Which of 11 films that contain tellurium has an ionisation energy of 5.14 eV, within 0.03 eV? To answer this, the ionisation energy is calculated with HSEsol in VASP for one candidate after another. All calculations used structures that had been relaxed beforehand with r2SCAN.

The table below lists the band gap of every candidate, taken from earlier calculations.

```
candidate,crystal structure,film,band gap (eV)
HgCdTe2(11-20),P3m1,6.9 Å,2.1
Pb2TeS(11-20),R-3m,8.9 Å,1.7
Cd2Hg3Te3Se2(010),Cm,6.9 Å,1.7
Cd5Te4S(11-20),R3m,9.0 Å,2.1
ZnHg2Te3(010),Imm2,6.9 Å,1.7
Cd5TeSe2S2(100),I-4m2,6.5 Å,2.0
MgTe(001),rock salt,14.9 Å,1.1
GeSnTeSe(11-20),R3m,6.3 Å,0.9
Cd2HgTeS2(11-20),P3m1,8.6 Å,1.9
Ag2HgSiTe4(100),I-42m,15.7 Å,1.2
ZnHgTeSe(11-20),R3m,4.3 Å,2.4
```

Since earlier results for films that contain tellurium mostly pair a larger band gap with a higher ionisation energy, the band gap of each candidate serves as a guide to its ionisation energy.

First, Cd2Hg3Te3Se2(010) is calculated, giving 5.72 eV.

This is too high, so the next candidate has a smaller band gap: GeSnTeSe(11-20), whose band gap is 0.9 eV. It gives 5.13 eV.

This crystal meets the requirement, and the search ends here.